This section identifies which of 14 crystals that contain aluminium reaches a minimum direct gap of 1.50 eV to within 0.20 eV. Each candidate is calculated in turn with SCAN in VASP 6.6.1.

For each candidate, the volume per atom from earlier calculations is given below.

| candidate | structure | volume per atom (Å³) |
|---|---|---|
| InAlN2 | P-4m2 | 12.7 |
| Sc3Al3Ga2N8 | Pm | 12.0 |
| Al2O3 | R3m | 9.0 |
| ScAl2InN4 | P2/m | 10.1 |
| La2AlBiO6 | P-6m2 | 15.7 |
| ScAlO3 | R3m | 10.3 |
| AlBiO3 | I4/mcm | 10.6 |
| Sc2AlGaN4 | I-4 | 12.6 |
| Al2GaInO6 | P-3m1 | 10.1 |
| YScAl2N4 | P4/mmm | 11.1 |
| Al3GaSb4 | P-4m2 | 29.2 |
| SrAlSiH | P3m1 | 19.0 |
| AlGaO3 | R3m | 9.5 |
| Al2AsP | Pmn2_1 | 21.6 |

Earlier results for crystals that contain aluminium show that those with a larger volume per atom mostly have a smaller minimum direct gap. This guides the choice of candidates.

We start with Al3GaSb4, which gives 1.04 eV.

Being below the target, the result calls for a smaller volume per atom. The next candidate, SrAlSiH at 19.0 Å³, gives 1.48 eV.

This matches the target of 1.50 eV, so the search ends with this crystal.